**Searching films with (110) faces for a given electron affinity**

Among 8 films with (110) faces we look for a crystal whose electron affinity is 4.2 eV to within 0.1 eV. Each candidate is calculated separately with LDA, using CP2K. All calculations used structures previously relaxed with HSE06. The band gap of each candidate is known from earlier calculations and is listed below.

| candidate | crystal structure | film | band gap (eV) |
|---|---|---|---|
| GaAlSb2(110) | I-42d | 17.4 Å | 0.61 |
| HC2N3(110) | Cmc2_1 | 11.6 Å | 3.10 |
| La2SeNF(110) | C2/m | 15.1 Å | 1.99 |
| MgHgTe2(110) | I-42d | 6.8 Å | 1.53 |
| GeSn4Te5(110) | I4 | 13.9 Å | 0.88 |
| Bi2SeO6(110) | Ccce | 5.3 Å | 2.96 |
| HgZnTe2(110) | I-42d | 13.4 Å | 0.88 |
| SnO2(110) | Pbcn | 7.3 Å | 1.26 |

For films with (110) faces, earlier results suggest that a larger band gap usually comes with a smaller electron affinity, so the choice follows that trend. For La2SeNF(110), chosen first, the result is 2.5 eV. The result is below the target. The next candidate should have a smaller band gap, and GaAlSb2(110) (band gap 0.61 eV) gives 4.2 eV. Since this value is within the tolerance of the target, the crystal is the one sought, found after two runs.